In this example we search for a value of the biaxial strain in the (0001) plane. At that value, the band gap of GaAlN2 (P3m1) should be 3.906 eV, give or take 0.006 eV. We use HSE06@PBE in GPAW for every run. The crystal structures were relaxed before these calculations. This was done with another method, PBE. Only the following settings can be chosen for a run: -3, -2, -1 and 0 %.

At 0 %, the first calculation yields 3.845 eV. A result that is too low at the outermost setting leaves only one direction open. The subsequent run therefore used -1 %, for which the value was 3.904 eV. This is within the tolerance. So the search stops here.